**Pressure and the effective electron mass of ZnTe (wurtzite): locating a target value**

Find the pressure for which the effective electron mass of ZnTe (wurtzite) equals 0.186 mₑ, within 0.005 mₑ. The calculations use PBEsol and run in VASP. A calculation is possible at 0, 1.5, 3 and 6 GPa, but at no other setting.

The first run is at 0 GPa. It gives 0.087 mₑ. The first run used a setting at one end of the range, and its value is too low. Only settings on one side remain. The next run uses 1.5 GPa. It gives 0.093 mₑ. Right direction, not far enough. Next is 6 GPa, which gives 0.188 mₑ. At 6 GPa we get 0.188 mₑ. This is close enough to 0.186 mₑ. In total we made three runs. If we interpolate between the runs, the value 0.186 mₑ lies at about 5.91 GPa.

Here are the runs from this exercise, listed in the order they were made.

```
pressure (GPa)  electron mass (mₑ)
0                            0.087
1.5                          0.093
6                            0.188
```